The aim was a band gap of 3.47 eV for BeSe (zinc blende), to within 0.02 eV, by adjusting the pressure. The calculations used HSE06+D3(BJ) in VASP 6.6.1. Structural relaxation was carried out separately, with PBEsol, prior to these calculations. The available settings are limited to 0, 4, 8 and 12 GPa, so the answer has to be taken from among these.

At 12 GPa, the calculation gives 3.17 eV. An extreme setting was used first, and the value it produced is too low. The remaining options are all on one side, so the next run is at 8 GPa, with the result 3.26 eV. Linearly, the target would be reached at about −1.3 GPa. The nearest setting available is 0 GPa, and it yields 3.47 eV. The result is within the tolerance, which ends the search after three runs.